Among 11 crystals of space group P3m1, the one with a volume per atom of 11.76 Å³, within 0.60 Å³, was sought. The volume per atom was calculated for one candidate at a time with r2SCAN+SOC in the unnamed plane-wave code. The mean atomic mass of each candidate is already known and is listed below.

```
candidate  mean atomic mass (u)
NiTeSe                    88.42
TiNb2SiC4                 38.73
ZnCd2Se3                  87.85
Ga3SbN4                   48.37
B2SbN                     39.35
MoSiC2                    37.01
GaAlAs2                   61.64
Hg4SeS3                  122.19
GaAlN2                    31.18
GaAlP2                    39.66
TiWC                      81.24
```

For crystals of space group P3m1, earlier results indicate that the volume per atom is mostly larger where the mean atomic mass is higher. This was taken into account when the candidates were chosen. For ZnCd2Se3, the first candidate, the calculation gave 26.73 Å³. As the value exceeded the target, GaAlN2, whose mean atomic mass is lower at 31.18 u, was calculated next and gave 10.89 Å³. By a linear estimate from the two latest results, the target corresponds to a mean atomic mass of about 34.29 u. The closest remaining candidate, MoSiC2 at 37.01 u, yielded 11.62 Å³. This crystal was therefore identified as the one sought, after three runs.